What biaxial strain in the (0001) plane gives TiSnPb2O6 (R3m) the wanted band gap

Target for TiSnPb2O6 (R3m): a band gap of 4.024 eV, within 0.020 eV. I vary the biaxial strain in the (0001) plane and calculate each setting with GLLB-SC in GPAW 26.7.0. The structures were relaxed beforehand with PBE, not with the method used here. Runs are possible at -2, -1, 0, +1 and +2 % only, so I have to work with those points.

At -1 % the first run gives 4.292 eV.

The value is above the target, but one point is not enough to know which way to go. At +1 % I get 4.135 eV.

Drawing a straight line through the last two results, I expect the target near +2.4 %. I run the closest setting, +2 %, and get 4.032 eV.

This is close enough to 4.024 eV, and the search ends.

Below is each run from the steps above, kept in the order I carried them out.

```json
[
  {"strain (%)": -1, "band gap (eV)": 4.292},
  {"strain (%)": 1, "band gap (eV)": 4.135},
  {"strain (%)": 2, "band gap (eV)": 4.032}
]
```